This section determines the biaxial strain in the (0001) plane at which the lattice thermal conductivity at 300 K of KLaS2 (R-3m) reaches 3.2 W/(m K), within 0.1 W/(m K). The answer is obtained from PBEsol calculations in VASP. The available runs are restricted to the settings 0, +1.5, +3 and +4.5 %.

The search starts at 0 %, where the result is 3.7 W/(m K). Because the initial run was made at the extreme setting and its value was too high, the search could continue in one direction only. At +3 % the value is 2.7 W/(m K). From the last two runs, a linear estimate puts the target at approximately +1.5 %. The next run is therefore at +1.5 %, the nearest setting available, and gives 3.2 W/(m K). This meets the target within the tolerance, and the search is concluded.